**Reaching a target mean nearest-neighbour distance for Zn3Pt3Sn2 (P-6m2) by varying the biaxial strain in the (0001) plane**

We look for the biaxial strain in the (0001) plane that brings the mean nearest-neighbour distance of Zn3Pt3Sn2 (P-6m2) to 2.6765 Å, with a tolerance of 0.0010 Å. The calculations use PBEsol as implemented in VASP 6.6.1. We can run calculations at -1.5, 0, +1.5 and +3 %, and at no other settings.

Our first run is at 0 % and gives 2.6843 Å.

The result lies above the target. To learn which way to go, we add a run at +1.5 %, which gives 2.6770 Å.

With 2.6770 Å at +1.5 %, the target of 2.6765 Å is reached, after two runs.